Locating the biaxial strain in the (0001) plane that yields a desired minimum direct gap for Zn2GeSnO6 (R3)

This section locates the biaxial strain in the (0001) plane at which the calculated minimum direct gap of Zn2GeSnO6 (R3) equals 0.76 eV, within 0.01 eV. All runs use LDA in CP2K. Prior relaxation of the structures used PBE. The accessible settings are restricted to 0, +1, +2 and +3 %.

Starting from 0 %, the calculation gives 1.00 eV. The opening run at the edge of the range produced a value that is too high. With one side excluded, the search continues at +2 %, which yields 0.85 eV. From a straight line through the last two runs, the target lies near +3.2 %. Running at the nearest setting, +3 %, yields 0.76 eV. The result is close enough to the target of 0.76 eV, so no further runs are needed.

Below, the runs appear in the order in which they were made.

```
strain (%)  minimum direct gap (eV)
0                              1.00
2                              0.85
3                              0.76
```